Determination of the pressure yielding a specified volume per atom for In2SbAs (P-4m2)

For In2SbAs (P-4m2), the pressure that brings the volume per atom to 30.574 Å³ within 0.200 Å³ was sought through calculations with PBE in VASP. No settings other than 0, 2, 4 and 6 GPa can be used in the calculations.

The search was begun at 0 GPa, where 33.016 Å³ was obtained. The result up to this point was too high. This, together with the fact that pressure lowers the volume per atom, led to 2 GPa being calculated next, and 31.624 Å³ was obtained. By a linear estimate, the target is reached at about 3.5 GPa. The run at the nearest setting, 4 GPa, yielded 30.502 Å³. With this, the target was reached to within the tolerance after three runs in total.